**The minimum direct gap across films that contain scandium: looking for a given value**

Which of 10 films that contain scandium has a minimum direct gap of 1.467 eV, within 0.100 eV? To find out, I calculated the minimum direct gap for one candidate at a time. I used PBE in CP2K.

The table below lists the mean nearest-neighbour distance of each candidate. These values come from earlier calculations.

| candidate | crystal structure | film | mean nearest-neighbour distance (Å) |
|---|---|---|---|
| Sc2AlN3(001) | Immm | 18.3 Å | 2.11 |
| Sc2O3(0001) | R-3c | 9.4 Å | 2.03 |
| ScAlGa2O6(100) | – | 12 Å, Sc at the surface | 1.88 |
| Sc2GaN3(010) | Immm | 4.5 Å | 2.14 |
| LaLu2ScO6(11-20) | – | 8 Å, Sc at the surface | 2.10 |
| ScCuS2(11-20) | P3m1 | 7.4 Å | 2.32 |
| ScAlGaN3(010) | Imm2 | 8.8 Å | 2.09 |
| ScTaO4(100) | Cmmm | 6.7 Å | 1.89 |
| ScInN2(11-20) | R-3m | 6.6 Å | 2.13 |
| ScAlO3(001) | Pnma | 9.9 Å | 1.93 |

Among films that contain scandium, a larger mean nearest-neighbour distance mostly goes with a smaller minimum direct gap. This is known from earlier results. It helps us choose the next candidate. For the first run, I chose LaLu2ScO6(11-20). Its calculated minimum direct gap is 2.824 eV. This is too high. The next choice is ScCuS2(11-20), which has a larger mean nearest-neighbour distance of 2.32 Å. Its result is 1.480 eV. The result lies within the tolerance. This crystal is the answer, found after two runs.